Matching a wanted Sommerfeld coefficient within a set of crystals that contain niobium

We want to find, among 10 crystals that contain niobium, a crystal whose Sommerfeld coefficient is 0.82 mJ/(K²·mol of atoms), allowing 0.07 mJ/(K²·mol of atoms). The Sommerfeld coefficient is calculated for one candidate after another with PBEsol+DMFT in w2dynamics 1.1.5 on the bands of Quantum ESPRESSO 7.5. Before these calculations, the structures had been relaxed with a different method, r2SCAN. The calculations assume a paramagnet at 600 K. For each candidate the maximum instantaneous d-shell moment is known from earlier calculations, and the values are as follows.

```
candidate	structure	max. instantaneous moment of a d shell (μB)
Hf2NbVN4	Cm	1.77
Nb3Al2Mo3	R32	1.77
ZrNbN2	P-6m2	1.57
NbC	WC type	1.66
NbWSi2C4	P3m1	1.63
NbS	rock salt	1.77
NbAlCo2	Heusler	1.71
Nb3Au	Cmmm	1.75
NbO2	I4_1/amd	1.46
NbGe2	P6_222	1.73
```

Among crystals that contain niobium, a larger maximum instantaneous d-shell moment has mostly gone with a larger Sommerfeld coefficient in earlier results. We use this to decide which candidate to try.

1. The search begins with NbO2, whose Sommerfeld coefficient turns out to be 0.69 mJ/(K²·mol of atoms).
2. The value falls short, so we go to ZrNbN2, whose maximum instantaneous d-shell moment of 1.57 μB is larger. We obtain 0.84 mJ/(K²·mol of atoms).

With this crystal the target of 0.82 mJ/(K²·mol of atoms) is met, and the search ends after two runs.